The question is which of 11 crystals that contain indium has a mean nearest-neighbour distance of 2.1846 Å, within 0.0200 Å. I answer it by calculating the candidates one after another with PW91 in GPAW 26.7.0.

Here is the mean atomic mass of every candidate, known in advance.

| candidate | structure | mean atomic mass (u) |
|---|---|---|
| GaInSb2 | P-4m2 | 107.0 |
| Ca2InAgO4 | P4/mmm | 45.9 |
| InAs | zinc blende | 94.9 |
| In2AsP | P-4m2 | 83.9 |
| Sr2InAgO4 | P4/mmm | 57.7 |
| GaInN2 | P3m1 | 53.1 |
| Mg2MnIn | Heusler | 54.6 |
| LiInO | P4/mmm | 45.9 |
| InCu6Sn | P4/mmm | 76.9 |
| AlGaIn2Se6 | P-6m2 | 80.0 |
| Ba2InAgO4 | P4/mmm | 70.2 |

Earlier results for crystals that contain indium show that those with a higher mean atomic mass mostly have a larger mean nearest-neighbour distance, and I used this to guide my choice.

Starting with InAs, I get 2.6732 Å for the mean nearest-neighbour distance.

Since the result is too high, I moved to Mg2MnIn, whose mean atomic mass is lower at 54.6 u. The result is 2.9579 Å.

The result for Mg2MnIn moved away from the target, against the rule of thumb, so the mean atomic mass is not all that counts. I continue the search. Since the result is too high, I moved to Ca2InAgO4, whose mean atomic mass is lower at 45.9 u. The result is 2.1707 Å.

With this result, I have found the crystal I was looking for, after three runs.